I want to find which of the 13 films that contain zinc reaches a surface energy of 0.58 J/m², within 0.08 J/m². To answer this I calculate one candidate at a time with SevenNet-0+D3(BJ) in SevenNet.

For each candidate, the mean nearest-neighbour distance is known from earlier calculations:

| candidate | crystal structure | film | mean nearest-neighbour distance (Å) |
|---|---|---|---|
| Sr2ZnBiP(010) | P2_1/m | 6.7 Å | 2.650 |
| Mg2ZnO3(001) | Immm | 9.1 Å | 2.049 |
| ZnSiN2(11-20) | R-3m | 4.2 Å | 1.891 |
| Mg3Zn2O5(001) | Immm | 15.1 Å | 2.085 |
| Ba3ZnN2O(110) | P4/mmm | 5.7 Å | 2.243 |
| InGaZnO4(11-20) | R3m | 6.7 Å | 1.950 |
| CdZnS2(11-20) | P3m1 | 5.9 Å | 2.348 |
| Zn5Te2Se2S(11-20) | R3m | 6.1 Å | 2.434 |
| ZnGaTlO4(11-20) | R3m | 5.1 Å | 1.960 |
| ZnHg2Te2Se(100) | I-4m2 | 6.7 Å | 2.641 |
| ZnCdSe2(11-20) | P3m1 | 6.2 Å | 2.476 |
| MgZnO2(11-20) | P3m1 | 9.8 Å | 1.943 |
| ZnTe(10-10) | wurtzite | 14.8 Å | 2.607 |

Earlier results for films that contain zinc show that those with a larger mean nearest-neighbour distance mostly have a lower surface energy. This relation guides the choice among the candidates.

The first calculation, for ZnTe(10-10), gives a surface energy of 0.41 J/m². That is too low, so the next candidate should have a smaller mean nearest-neighbour distance. I chose ZnCdSe2(11-20), whose mean nearest-neighbour distance is 2.476 Å. It gives 0.45 J/m². A straight line through the last two results puts the target at a mean nearest-neighbour distance of about 2.050 Å. Of the remaining candidates, Mg2ZnO3(001) comes nearest (2.049 Å), and it gives 2.51 J/m². The straight line through the last two results meets the target near a mean nearest-neighbour distance of 2.449 Å, so I ran Zn5Te2Se2S(11-20), whose mean nearest-neighbour distance of 2.434 Å is the closest left. It gives 0.49 J/m². Linear estimate from the last two results: a mean nearest-neighbour distance of about 2.417 Å. Nearest remaining candidate: CdZnS2(11-20), with 2.348 Å. Result: 0.57 J/m². This crystal meets the criterion, so I stopped after five runs.